Search over shear strain between [1-100] and [11-20] for Cu3TeS3Cl (R3m). Target minimum direct gap: 0.66 eV ± 0.01 eV. Method WC, program GPAW 26.7.0. Structures were relaxed beforehand with PBEsol. We can compute at 0, +1.5, +3 and +4.5 %, and at no setting in between.

Starting at 0 %: 0.79 eV. Too high on the first run, which already used an extreme setting. The search can only continue on the opposite side. +1.5 % gives 0.74 eV. The last two runs put the target at about +3.9 % on a straight line. The closest setting, +4.5 %, gives 0.65 eV. This is within tolerance of the target, so the search ends.